# Which of the crystals of three elements has the wanted minimum direct gap

There are 14 crystals of three elements to choose from. We want one with a minimum direct gap of 1.86 eV, give or take 0.20 eV. We calculate one candidate at a time with HSE06 in the unnamed code. Below is the mean nearest-neighbour distance of each candidate. These numbers are from earlier calculations.

```
candidate   structure  mean nearest-neighbour distance (Å)
ZnWN2        P6_3/mmc                                2.127
GaAgO2           R-3m                                2.022
Be4CdTe5        I-4m2                                2.488
Ga2GeTe         I-42d                                2.524
BaW2Se6          C2/m                                2.538
In2GeTe         I-42d                                2.702
SrWS4          I4_1/a                                2.339
LuBiO4         I4_1/a                                2.054
Bi2SeO6          Ccce                                1.941
SrHfO3           R-3c                                2.169
LuGaO3           R-3c                                2.002
Mg3HgTe4        P-43m                                2.803
TiSnO4     P2_12_12_1                                1.940
ZrCdO3            R-3                                2.085
```

Among crystals of three elements, a larger mean nearest-neighbour distance mostly goes with a smaller minimum direct gap. This is known from earlier results. It guided my choice. Our first candidate is LuBiO4, with a calculated minimum direct gap of 2.53 eV. That value is too high. We move to a larger mean nearest-neighbour distance and take SrHfO3, whose mean nearest-neighbour distance is 2.169 Å. The result is 5.80 eV. For SrHfO3, the result went the wrong way. The rule of thumb does not hold here. The mean nearest-neighbour distance alone does not decide the result. The search goes on. Since the result is too high, we look for a larger mean nearest-neighbour distance. Mg3HgTe4 has 2.803 Å. Its result is 1.96 eV. It meets the target within the tolerance. The search needed three runs to find this crystal.